Search over strain along [0001] under uniaxial stress for GaInAsN (R3m): the transverse strain should come to 0.23 % within 0.04 %. Calculations: PBE, SIESTA 5.4.2. Calculations can be done at -2, -1, +1 and +2 % only.

Starting at +1 %, the result is -0.21 %. So far the result is too low. Because a crystal that is stretched in one direction usually shrinks across it, the search moves to -2 %. The result there is 0.45 %. From a linear estimate, the target lies at about -1.0 %. Running the nearest setting, -1 %: 0.22 %. This is within the tolerance, so the search ends.

The table gives every run in the order it was carried out.

```
strain (%)  transverse strain (%)
1                           -0.21
-2                           0.45
-1                           0.22
```